## A screen of crystals of four elements by mean nearest-neighbour distance

The aim is to find, among 11 crystals of four elements, a crystal whose mean nearest-neighbour distance is 2.133 Å to within 0.020 Å. Candidates were calculated one after another using PBE in Quantum ESPRESSO.

The following table gives the previously known mean atomic mass for every candidate.

| candidate | structure | mean atomic mass (u) |
|---|---|---|
| Cs2TaNbO6 | P4/mmm | 63.6 |
| Sn2BiSbO7 | Imma | 61.8 |
| GaIn2SbAs2 | I-4m2 | 95.2 |
| Nb3VCN3 | Pmm2 | 48.0 |
| Zr2HfMoC4 | Cm | 63.1 |
| NiAuSnBi | P3m1 | 145.8 |
| FeNi3PdPt3 | P-4m2 | 115.4 |
| CdW2SnO8 | P2 | 60.6 |
| ZnPb2SeS2 | P3m1 | 103.8 |
| TiCuRuW | P4mm | 99.1 |
| CaHf2PbO6 | P4/mmm | 70.0 |

For crystals of four elements, earlier results indicate that the mean nearest-neighbour distance is mostly larger where the mean atomic mass is higher. The choice of candidates follows this tendency.

1. For CdW2SnO8, the first candidate, the calculated mean nearest-neighbour distance is 1.930 Å.
2. As the result falls short of the target, the search moves to a higher mean atomic mass. The next candidate, GaIn2SbAs2 (95.2 u), yields 2.645 Å.
3. Linear estimate from the last two results: a mean atomic mass of about 70.4 u. The closest remaining candidate is CaHf2PbO6, at 70.0 u. It gives 2.237 Å.
4. The last two results define a straight line. It reaches the target at a mean atomic mass of about 63.6 u. Among those left, Cs2TaNbO6 is closest, at 63.6 u, and gives 2.240 Å.
5. Contrary to the rule of thumb, the result for Cs2TaNbO6 moved away from the target, so the mean atomic mass is evidently not the only factor. The search continues. To lower the result, a candidate with a lower mean atomic mass is needed. Sn2BiSbO7, at 61.8 u, gives 2.148 Å.

The result falls within the tolerance, so this crystal is the one that was looked for, and the search ends after five runs.